## Screening of crystals of space group Pm that contain nitrogen for a target minimum direct gap

I wanted to find out which of 14 crystals of space group Pm that contain nitrogen had a minimum direct gap of 2.08 eV, within 0.10 eV. The candidates were calculated one at a time with PBE in GPAW.

The table below lists the formation energy of each candidate, taken from earlier calculations.

```
candidate    formation energy (eV/atom)
ZrSiGeN4                         -0.691
Ge5SnN8                           0.097
Hf5GeN8                          -1.177
Al3InN4                          -0.918
AlGaIn2N4                        -0.349
ScIn2BN4                         -0.273
YAl3N4                           -1.239
GeSn2N4                           0.267
ZnAl6SnN8                        -0.958
Y4Sc2AlInN8                      -1.337
Al3BN4                           -1.092
GeSn5N8                           0.306
Ti3Si3N8                         -1.069
Zr3Si3N8                         -1.059
```

Among crystals of space group Pm that contain nitrogen, a higher formation energy had mostly come with a smaller minimum direct gap in earlier results, so this trend was followed when picking candidates.

The search began with GeSn5N8. Its minimum direct gap came out as 0.17 eV. To bring the value up, a candidate with a lower formation energy was needed. The choice was ZrSiGeN4, at -0.691 eV/atom, and its result was 1.95 eV. A linear estimate based on the last two results gave a formation energy of about -0.764 eV/atom. The closest remaining candidate, Al3InN4 at -0.918 eV/atom, gave 2.01 eV. This crystal was therefore the one sought, found after three runs.